Suppose we need the distance to the site's neighbours of AlGaCu2S4 (I-42m) to be 2.3595 Å, within 0.0030 Å. Calculations with PET-OMat-S in UPET tell us which share of Cu replaced by Zn achieves this. Calculations are available only at the following settings: 0, 6.25, 10 and 25 %.

A first calculation at 10 % yields 2.3485 Å.

This is too low, and from one run alone we cannot tell which way to go. A second run at 6.25 % gives 2.3478 Å.

Going in the opposite direction, to 25 %, gives 2.3603 Å, since the last step had led away from the target.

With that, the target is met within the tolerance, and the search ends.

Exactly 2.3595 Å would correspond, by interpolation between the runs, to about 23.98 %.